**Finding the strain along [010] under uniaxial stress for a set band gap in SnSeS (Cc)**

Here, PBE calculations in GPAW 26.7.0 locate the strain along [010] under uniaxial stress that gives SnSeS (Cc) a band gap of 1.632 eV to within 0.005 eV. The geometries rest on a prior relaxation with r2SCAN, a different method from the one used for the values. Only the settings -1.6, -0.8, 0, +0.8 and +1.6 % are available for this search.

The search begins at -1.6 %, which yields 1.543 eV.

The first result, from a setting at the end of the range, lies below the target. The remaining settings all lie on one side, and the search picks 0 % from them. This run returns 1.587 eV.

A straight line through the last two runs reaches the target at about +1.64 %. The nearest available setting is +1.6 %, and it gives 1.633 eV.

The value falls within the tolerance of the target, which ends the search.

For reference, the table lists each run in the order in which it was performed.

| strain (%) | band gap (eV) |
|---|---|
| -1.6 | 1.543 |
| 0 | 1.587 |
| 1.6 | 1.633 |